# Determination of the biaxial strain in the (0001) plane at which TiSiC2 (P6_3mc) attains a target mean nearest-neighbour distance

It was to be determined at which biaxial strain in the (0001) plane the mean nearest-neighbour distance of TiSiC2 (P6_3mc) comes to 1.911 Å within 0.001 Å. Calculations were performed with Quantum ESPRESSO at the PBE level. Only the settings -3, -2, -1 and 0 % can be used for the runs.

The first run, at -2 %, gave 1.916 Å. So far the result is too high. It is known that stretching a crystal usually moves its atoms apart. Accordingly, -3 % is chosen as the next setting, and 1.911 Å is obtained. The tolerance is met, and the search is concluded with two runs in total.